**Picking out one of the crystals that contain rubidium by its transverse speed of sound**

Goal: find a crystal among 12 crystals that contain rubidium with a transverse speed of sound of 3.0 km/s ± 0.1 km/s. Each candidate gets its own SevenNet-l3i5 run in SevenNet.

For reference, the mean atomic mass of each candidate, known beforehand:

```
candidate                  mean atomic mass (u)
RbNbSe3 (Amm2)                               83
RbNb4O5F (P4/mmm)                            51
RbK3Ta4O12 (C2)                              56
CsRbTiCl6 (F-43m)                            53
RbBiO2 (R-3m)                                82
RbNiF3 (cubic perovskite)                    40
Rb8NbGaO8 (C2/m)                             54
CsRbSnCl6 (F-43m)                            61
RbKMg2F6 (Fm-3m)                             29
RbLaRu2O6 (P4/mmm)                           52
RbLaZr2O6 (P4/mmm)                           50
CsRbGa6 (Cm)                                 80
```

Guide for the choice: in earlier results for crystals that contain rubidium, those with a higher mean atomic mass mostly have a lower transverse speed of sound.

Starting with RbBiO2, the calculated transverse speed of sound is 2.1 km/s.

The result is below the target, so the next candidate should have a lower mean atomic mass. CsRbSnCl6 has 61 u and comes out at 1.2 km/s.

Against the rule of thumb, CsRbSnCl6 moved away from the target. Mean atomic mass is a guide, not the whole story. Since the value fell short of the target, RbKMg2F6, with a lower mean atomic mass of 29 u, was calculated next, yielding 3.5 km/s.

A straight line through the last two results puts the target at a mean atomic mass of about 36 u. Among the remaining candidates, RbNiF3 comes nearest, at 40 u. It gives 3.0 km/s.

This crystal fits the target of 3.0 km/s. The search ends here.